Which of 10 crystals of space group Immm that contain tungsten has a maximum zone-centre phonon frequency without LO shift of 198.95 cm⁻¹, to within 20.00 cm⁻¹? To answer this, the maximum zone-centre phonon frequency without LO shift is calculated candidate by candidate with PBEsol, using the unnamed code.

The following table lists the mean atomic mass of each candidate, which is already known.

| candidate | mean atomic mass (u) |
|---|---|
| PdW2B2 | 99 |
| WB4 | 45 |
| Ir3WO8 | 74 |
| WSi3O8 | 33 |
| TiIr2WO8 | 62 |
| NbWSi2 | 83 |
| Hf3WO8 | 71 |
| Pt2W | 191 |
| Ru3WO8 | 51 |
| WMo3 | 118 |

Among crystals of space group Immm that contain tungsten, a higher mean atomic mass has in earlier results mostly gone together with a lower maximum zone-centre phonon frequency without LO shift. The search uses this to decide which candidate to try.

The first candidate is Ru3WO8, for which the maximum zone-centre phonon frequency without LO shift comes out as 775.65 cm⁻¹.

Since the result lies above the target, we turn to a crystal with a higher mean atomic mass, namely WMo3 at 118 u. It gives 268.02 cm⁻¹.

To bring the value down toward the target, a crystal with a higher mean atomic mass is chosen next: Pt2W, at 191 u, which gives 189.99 cm⁻¹.

This lies within the tolerance around the target of 198.95 cm⁻¹, so this crystal is the one sought, found after three runs.